The biaxial strain in the (010) plane at which Ti3WSi4 (Pmm2) reaches a desired volume per atom

We look for the biaxial strain in the (010) plane that brings the volume per atom of Ti3WSi4 (Pmm2) to 14.590 Å³, within 0.020 Å³, using PET-OMAD-S calculations in UPET. We can compute the crystal only at -1, -0.5, 0, +0.5 and +1 %.

The search opens at 0 % with a result of 14.457 Å³.

The value so far is too low. Since stretching a crystal usually gives it more volume, the next run moves to +0.5 %, which gives 14.576 Å³. This result lies close enough to the target of 14.590 Å³, and the search ends after two runs.